Take Ga5Sb2As3 (Cm). Which biaxial strain in the (001) plane gives it a density of 5.50 g/cm³, to within 0.01 g/cm³? We'll find out by running PET-OMAD-S in UPET. We can't pick any setting we like. We can run at -2.25, -1.5, -0.75 and 0 %, and only there.

Start with 0 %. It comes out at 5.45 g/cm³. Our value is too low. Because stretching a crystal usually lowers its density, the next step is -1.5 %. It gives 5.55 g/cm³.

The straight line through the last two results reaches the target near -0.75 %. So next is -0.75 %, the closest we have. That gives 5.50 g/cm³. That is within the tolerance. We stop here.